**Crystals that contain tungsten: screening by volume per atom**

Among 12 crystals that contain tungsten, one with a volume per atom of 15.762 Å³ within 0.200 Å³ is sought. PBE calculations in GPAW treat one candidate at a time. The candidates and their mean atomic masses, known in advance:

| candidate | mean atomic mass (u) |
|---|---|
| Au3W (Fm-3m) | 193.7 |
| NbWSi3Ge (P4mm) | 72.3 |
| Li2TiWO6 (R3) | 34.2 |
| FeNiPtW (P4mm) | 123.4 |
| NbWO4 (P2_1/c) | 56.8 |
| W3Si4Ge2 (C2/m) | 89.9 |
| WMoO6 (P2_1/m) | 47.0 |
| Fe3W (Fm-3m) | 87.8 |
| AlPtW6 (Pm-3) | 165.6 |
| Ti4NbW2MoSi8 (Amm2) | 60.8 |
| TiAl4W (Amm2) | 56.6 |
| NbW6 (I4/mmm) | 170.8 |

Earlier results for crystals that contain tungsten show that those with a higher mean atomic mass mostly have a larger volume per atom. This trend guides the choice of candidates, and it applies only to crystals that contain tungsten. The search begins with Ti4NbW2MoSi8, whose volume per atom comes out at 15.003 Å³. The result falls short of the target. Next is NbWSi3Ge, whose mean atomic mass is higher at 72.3 u, and it gives 14.630 Å³. The result for NbWSi3Ge moved away from the target, against the rule of thumb, so the mean atomic mass is not all that counts. The search continues. The next candidate, W3Si4Ge2, has a higher mean atomic mass of 89.9 u and gives 14.272 Å³. W3Si4Ge2 goes against the expected trend and lands further from the target. The mean atomic mass alone does not decide, and the search goes on. The next candidate, AlPtW6, has a higher mean atomic mass of 165.6 u and gives 15.785 Å³. With this result the crystal meets the target of 15.762 Å³, after four runs in all.